# Mean nearest-neighbour distance among crystals of two elements

We calculate the mean nearest-neighbour distance of 10 crystals of two elements one after the other with PBE in VASP 6.6.1, until a value lies within 0.030 Å of 2.457 Å.

The mean atomic mass of each candidate is already known and listed below.

```
candidate  structure  mean atomic mass (u)
TaW6            Fmmm                   183
TbBi       rock salt                   184
SiPb       CsCl type                   118
SeO3            Pnma                    32
YBi2            Cmce                   169
NbI4          P4/mcc                   120
CrSi2         I4/mmm                    36
NiRu11         P-6m2                    98
CdTe          P3_121                   120
Pb5C3           Pmm2                   134
```

Within crystals of two elements, earlier results link a higher mean atomic mass to a larger mean nearest-neighbour distance in most cases. Candidates are chosen with this in mind.

1. We start with CdTe: 2.892 Å.
2. To bring the value down, CrSi2 is chosen for its lower mean atomic mass of 36 u. It yields 2.470 Å.

With this result the crystal in question is found, after two runs.